Adjusting pressure to reach a chosen lattice parameter a in GaGeSbSe4 (I-4m2)

Aim: find the pressure at which the lattice parameter a of GaGeSbSe4 (I-4m2) reaches 5.42 Å, within 0.01 Å. Calculations with LDA in VASP 6.6.1 answer this. Only the settings 0, 1.5, 3 and 6 GPa can be computed.

First run at 0 GPa. Result: 5.49 Å. Result so far: too high. From physics, pressure usually shortens the lattice parameters. The search therefore continues with 1.5 GPa, which gives 5.45 Å.

Drawing a straight line through the last two results points to about 2.6 GPa. The next run is at 3 GPa, the nearest possible. It gives 5.41 Å. This matches 5.42 Å within the tolerance. The search stops after three runs.